### Share of O replaced by S needed for a given distance to the site's neighbours of Ca3SiO (Imma)

This search looks for the share of O replaced by S at which Ca3SiO (Imma) has a distance to the site's neighbours of 2.6524 Å, within 0.0100 Å. Each run uses HSE06 in the unnamed plane-wave code. Runs are available only at 0, 8.33, 12.5 and 25 %.

Starting at 8.33 %, the calculation gives 2.5813 Å. This is too low. One run does not show which way to go, so a second run is made at 0 %. It gives 2.3604 Å. From a straight line through the last two runs, the target lies at about 11.0 %. At 12.5 %, the nearest setting, the result is 2.5901 Å. The last change helped, but not enough. The next setting is 25 %. There the value is 2.6459 Å. No further runs are needed. The tolerance is met.